Aim of this series: the biaxial strain in the (010) plane giving ZrTi3O8 (P2/m) a band gap of 1.90 eV within 0.01 eV, found from runs with LDA in CP2K. Geometry: relaxed with r2SCAN prior to the calculations recorded here. Runs were possible only at -3, -2, -1 and 0 %.

Started at 0 %. Result: 1.84 eV.

The result of the first run, made at an end of the range of settings, was too low. That left only the settings on one side. -1 % was tried next and gave 1.86 eV.

A linear estimate placed the target at about -3.0 %. The run was made at -3 % instead, as the nearest possible setting, and gave 1.94 eV.

Fitting a straight line to the last two runs gave about -2.0 %. The closest setting on hand, -2 %, was run next and gave 1.89 eV.

The search ended here, since the result was inside the tolerance. Total: four runs.